Screening crystals of space group P6_3/mmc for a specified volume per atom

Problem: 12 crystals of space group P6_3/mmc are candidates for a volume per atom of 18.7 Å³, within 0.9 Å³. We calculate them one by one with r2SCAN in VASP 6.6.1.

The candidates, with their known mean atomic mass:

| candidate | mean atomic mass (u) |
|---|---|
| Ni2Si | 48.5 |
| Co3Si | 51.2 |
| Pb | 207.2 |
| N | 14.0 |
| Hf | 178.5 |
| Y | 88.9 |
| AlAs | 51.0 |
| InO2 | 48.9 |
| In | 114.8 |
| MoS2 | 53.4 |
| HgTe | 164.1 |
| Cr | 52.0 |

Guide: in earlier results for crystals of space group P6_3/mmc, the volume per atom is mostly larger where the mean atomic mass is higher.

The first candidate is HgTe, with a volume per atom of 36.3 Å³. Since the value is too high, Ni2Si follows, its mean atomic mass being lower at 48.5 u. It yields 10.7 Å³. Linear estimate from the last two results: a mean atomic mass of about 84.6 u. The closest remaining candidate is Y, at 88.9 u. It gives 33.4 Å³. A linear estimate places the target at about 62.7 u in mean atomic mass. Of the remaining crystals, MoS2 (53.4 u) is nearest. Result: 19.0 Å³. This is the crystal sought, found after four runs.